The aim is to determine at which pressure the mean nearest-neighbour distance of TiNbGe2 (Cmmm) reaches 2.588 Å, within 0.002 Å. This is addressed with calculations at the PBE level in CP2K 2026.2. Calculations are available only at 0, 2.5, 5, 7.5 and 10 GPa.

At 0 GPa, the starting point, the calculation gives 2.635 Å. Pressure usually brings the atoms closer together, as is known. As the value so far is too high, the search continues with 5 GPa, which produces 2.609 Å.

A linear estimate from the last two runs places the target at about 9.0 GPa. The run is made at 10 GPa, the nearest available setting, and gives 2.587 Å. This meets the target of 2.588 Å. The search ends at 10 GPa, with 2.587 Å, after three runs.